This search aimed to find the strain along [11-20] under uniaxial stress that brings the minimum direct gap of HfSnPb2O6 (R3m) to 2.905 eV, within 0.005 eV. All runs used PBE in VASP. Runs were only possible at -4.5, -3, -1.5 and 0 %.

The search began at 0 %. The result was 3.000 eV. After the first run at the end of the range gave too high a value, the only settings left were on one side of it. We ran −1.5 % next. The result was 2.974 eV. Following a straight line through the last two points, the target should be reached near −5.5 %. We used −4.5 %, the nearest available setting, and obtained 2.908 eV. That result met the target of 2.905 eV, and no further runs were made.